Which of 10 crystals of space group F-43m has a formation energy of −2.37 eV/atom, within 0.08 eV/atom? We calculated the formation energy for one candidate at a time with optB88-vdW in CP2K. Earlier calculations give the volume per atom of each candidate:

| candidate | volume per atom (Å³) |
|---|---|
| Al5CuSe8 | 21.6 |
| Ga5CuSe8 | 22.9 |
| TiAlIrW | 15.0 |
| TaNb5 | 19.0 |
| CsKNaYCl6 | 30.1 |
| In5CuSe8 | 26.8 |
| KNbCl6 | 29.1 |
| CsNaYTlCl6 | 30.0 |
| MgGaAgPt | 16.9 |
| TiAlRuW | 15.0 |

Earlier results for crystals of space group F-43m suggest that the formation energy is mostly lower where the volume per atom is larger, and the search uses this as a guide. The search starts with CsNaYTlCl6, giving −2.21 eV/atom. That is too high, so next is a crystal with a larger volume per atom: CsKNaYCl6, at 30.1 Å³. It gives −2.41 eV/atom. This crystal matches the target of −2.37 eV/atom, and the search stops.